## Picking a candidate from crystals of space group P4/nmm that contain nitrogen with a given density of states near the Fermi level

Out of 8 crystals of space group P4/nmm that contain nitrogen, the goal is one with a density of states near the Fermi level of 0.39 states/eV per atom, within 0.01 states/eV per atom. Candidates are calculated one after another with PBEsol in FLEUR. The crystal structures were relaxed beforehand with r2SCAN, not with the method used for these values. The table below gives the known mean atomic mass of each candidate.

| candidate | mean atomic mass (u) |
|---|---|
| TaNbN | 95.95 |
| RuWN | 99.64 |
| TaCrN | 82.32 |
| TiAlN2 | 25.72 |
| TaRuN | 98.68 |
| ZrTaN | 95.39 |
| TaAlN | 73.98 |
| ZrWN | 96.36 |

Earlier results for crystals of space group P4/nmm that contain nitrogen show that those with a higher mean atomic mass mostly have a higher density of states near the Fermi level. That is a useful guide when choosing the next candidate. First up is RuWN, with a density of states near the Fermi level of 0.71 states/eV per atom. We are above the target, so I chose TaAlN, which has a lower mean atomic mass (73.98 u). The calculation gives 0.39 states/eV per atom. TaAlN meets the target with 0.39 states/eV per atom, after two runs.